We want the volume per atom of Si2Ge4SnPb (I-4) to come to 25.667 Å³, give or take 0.060 Å³, by changing the biaxial strain in the (001) plane. Each run is a calculation with r2SCAN in GPAW 26.7.0. Only the following settings are available for runs: -2, -1, 0, +1 and +2 %.

At -1 %, the starting point, the result is 24.899 Å³. The value so far is too low. Since stretching a crystal usually gives it more volume, the next setting should be +1 %. The run at +1 % gives 25.501 Å³. A straight line through the last two runs reaches the target at about +1.6 %. The nearest available setting is +2 %, which gives 25.806 Å³. The available settings +1 % and +2 % are neighbours, and the target of 25.667 Å³ lies between their results, yet neither result is within the tolerance. The closest of the two is +2 %, with 25.806 Å³. A straight line between the two results reaches the target at about +1.5 %.